At which biaxial strain in the (10-10) plane does the minimum direct gap of AlGa3O6 (R3) come to 3.647 eV, to within 0.020 eV? Calculations with PBEsol in VASP 6.6.1 are used to find out. Runs are limited to -1.6, -0.8, 0, +0.8 and +1.6 %.

The search starts at 0 %, with a result of 3.481 eV. The value is too low, and the direction of change is not yet known, so a second run is made at +0.8 %, giving 3.346 eV. The linear estimate is −0.98 %. The next run is therefore at −0.8 %, and it gives 3.566 eV. A straight line through the last two points meets the target at about −1.39 %, so the next run is at −1.6 %, the nearest available setting. It gives 3.641 eV. This is within the tolerance, and the search ends.